**Finding the biaxial strain in the (001) plane that gives Mg2SiSnN4 (I-4) a desired volume per atom**

At which biaxial strain in the (001) plane does the volume per atom of Mg2SiSnN4 (I-4) come to 12.44 Å³, within 0.02 Å³? We settle this by calculations with SevenNet-l3i5 in SevenNet 0.13.0. Calculations are available only at the following settings: -3, -2, -1 and 0 %.

We begin at -3 % and obtain 12.21 Å³. The value so far is too low. Since stretching a crystal usually gives it more volume, the next setting to try is -2 %, which gives 12.32 Å³. Drawing a straight line through the two most recent results, the target lies at roughly -0.9 %. At the nearest setting, -1 %, the result is 12.43 Å³. With that, the target is met within the tolerance, and the search ends.